HfO2 (P4_2/nmc): tuning the electron affinity through the thickness of a film with (100) faces

We seek the thickness of a film with (100) faces at which HfO2 (P4_2/nmc) has an electron affinity of 2.239 eV. A deviation of 0.020 eV is accepted. The electron affinity is calculated with optB88-vdW, using CP2K 2026.2. The geometries were not relaxed with the same method. They had been relaxed with r2SCAN in advance. The choice of setting is limited. A run can be made at 3.6, 5.3, 7.1 and 8.9 Å only.

The first setting is 3.6 Å. It gives 2.613 eV. The value from the first run is too high. That run used the outermost setting, so nothing lies further in that direction. We therefore turn to 7.1 Å, and obtain 2.475 eV. The direction was correct, yet the target was not reached. We continue to 8.9 Å. The result is 2.247 eV. That value falls within the tolerance, and the search stops here.